Films that contain cadmium with a chosen electron affinity

Which of these 13 films that contain cadmium has an electron affinity of 4.74 eV, within 0.06 eV? Each candidate is calculated in turn, with PBEsol in VASP 6.6.1. Earlier calculations give the mean nearest-neighbour distance of each candidate:

```
candidate             crystal structure                    film  mean nearest-neighbour distance (Å)
Cd3TeSe2(110)                    Cmc2_1                  13.0 Å                                 2.63
Cd2Si2SbP3(11-20)                     –  8 Å, Sb at the surface                                 2.33
V2CdO6(010)                        C2/m                   7.2 Å                                 1.74
CaCd2Sb2(0001)                        –  8 Å, Cd at the surface                                 2.85
Li2CdGe2Sn(11-20)                   R3m                   4.5 Å                                 2.66
CdZnS2(11-20)                       R3m                   9.8 Å                                 2.36
MgZnCd2S4(010)                       Cm                  10.0 Å                                 2.38
MgCdTeS(11-20)                     P3m1                   4.3 Å                                 2.49
Cd3Hg3TeSe2S3(10-10)               P31m                  19.3 Å                                 2.55
MgZn2CdO4(010)                       Cm                   6.7 Å                                 1.94
MgCd2Te2Se(010)                      Cm                   4.5 Å                                 2.61
Cd2TeSe(11-20)                     P3m1                   4.5 Å                                 2.61
Cd3Hg2Ge5N10(11-20)                   –  8 Å, Hg at the surface                                 1.91
```

In films that contain cadmium, the electron affinity is mostly smaller where the mean nearest-neighbour distance is larger. Earlier results show this, and we use it to choose. The first candidate is CaCd2Sb2(0001). Its electron affinity comes out at 3.49 eV. The last result is too low. So a crystal with a smaller mean nearest-neighbour distance is next: Cd2Si2SbP3(11-20), with 2.33 Å. It gives 4.42 eV. Too low. Next comes a crystal with a smaller mean nearest-neighbour distance, MgZn2CdO4(010) (1.94 Å). Result: 4.37 eV. For MgZn2CdO4(010) the value went the wrong way. The rule of thumb failed here. The mean nearest-neighbour distance is not the only factor. The search continues. Since the result is too low, the next candidate has a smaller mean nearest-neighbour distance. This is V2CdO6(010), with 1.74 Å. Its result: 4.75 eV. This crystal matches the target 4.74 eV. The search stops after four runs.